Using r2SCAN in VASP, I looked for the pressure at which the volume per atom of Zn2CdHg3O6 (P3m1) equals 13.8 Å³ to within 0.1 Å³. The settings available to me were limited to 0, 3, 6, 9 and 12 GPa.

The first calculation, at 0 GPa, comes out at 15.3 Å³. So far the value was too high. It is well established that pressure lowers the volume per atom, so the next setting to try was 3 GPa, and it gave 14.8 Å³. Drawing a straight line through the last two results, I expect the target near 9.0 GPa. I ran the closest available setting, 9 GPa, and got 14.1 Å³. By a straight line through the last two points, the target should lie around 11.6 GPa. At 12 GPa, the nearest setting, the result is 13.8 Å³. That result lies within the tolerance, so four runs were all it took.

I have gathered all of these runs in the table that follows, listed in the order I ran them.

```
pressure (GPa)  volume per atom (Å³)
0                               15.3
3                               14.8
9                               14.1
12                              13.8
```